Strain along a shortest lattice vector under uniaxial stress as a control on the band gap of GeSb2Te3Se (single layer)

Calculations with PBE in GPAW are used to determine the strain along a shortest lattice vector under uniaxial stress at which GeSb2Te3Se (single layer) has a band gap of 0.643 eV, to within 0.004 eV. Calculations are available only at the following settings: -1, 0, +1 and +2 %.

The search opens with a run at 0 %, which gives 0.635 eV.

That falls short of the target. To learn which way the value moves, a second run is made at +2 %, yielding 0.482 eV.

The direction of that step was wrong. Trying -1 % on the other side instead, the result is 0.645 eV.

This meets the target of 0.643 eV within the tolerance, which concludes the search after three runs.

Interpolated between the runs, the setting for exactly 0.643 eV is about -0.80 %.

Taken together, the runs described above are shown in the table that follows, in the order they were completed.

```
strain (%)	band gap (eV)
0	0.635
2	0.482
-1	0.645
```